This section searches 10 crystals of space group Pmmm that contain oxygen for one whose volume per atom equals 8.479 Å³, allowing a deviation of 0.100 Å³. Each candidate is calculated separately in VASP 6.6.1 with PBEsol.

Values of the mean atomic mass, available beforehand for every candidate, are collected in the table below.

\begin{tabular}{lr}
\hline
candidate & mean atomic mass (u) \\
\hline
TiSiO4 & 23.3 \\
TiSn3O8 & 44.3 \\
HfWO4 & 71.1 \\
HfSnO4 & 60.2 \\
SnSiO4 & 35.1 \\
TiSi3O8 & 21.7 \\
SiGePb2O8 & 53.6 \\
HfTiSi2O8 & 34.2 \\
Sr5CdO6 & 53.9 \\
SiGeO4 & 27.5 \\
\hline
\end{tabular}

Among crystals of space group Pmmm that contain oxygen, a higher mean atomic mass has generally been found to accompany a larger volume per atom in earlier results. The selection of candidates is guided accordingly.

Starting with HfWO4, the calculated volume per atom is 11.814 Å³.

Since the result exceeds the target, the next candidate is chosen with a lower mean atomic mass. This is TiSn3O8, with a mean atomic mass of 44.3 u, and its calculation yields 10.527 Å³.

This value is too high, so a crystal with a lower mean atomic mass is considered next: SiGeO4, whose mean atomic mass is 27.5 u. It gives 8.646 Å³.

A linear estimate from the last two results puts the target near a mean atomic mass of 26.0 u. The closest remaining candidate is TiSiO4 (23.3 u), which yields 9.178 Å³.

This departs from the rule of thumb: the result for TiSiO4 lies further from the target, so factors other than the mean atomic mass must also play a part. Since the result exceeds the target, the next candidate is chosen with a lower mean atomic mass. This is TiSi3O8, with a mean atomic mass of 21.7 u, and its calculation yields 8.530 Å³.

With this result, the crystal sought has been found, the target of 8.479 Å³ having been met after five runs.